The question is which pressure gives Si5Ge (Pmma) a lattice parameter b of 3.8621 Å, allowing 0.0030 Å. It is settled by PBE calculations in GPAW 26.7.0. Of all possible settings, only 0, 1.5, 3 and 4.5 GPa are covered by calculations.

A first calculation at 1.5 GPa returns 3.8822 Å. The value so far is too high. Since pressure usually shortens the lattice parameters, the next setting is 3 GPa, on the side this points to. It gives 3.8617 Å. Here the result is close enough to 3.8621 Å to fall within the tolerance, which ends the search. By interpolation, the setting for exactly 3.8621 Å is about 2.97 GPa.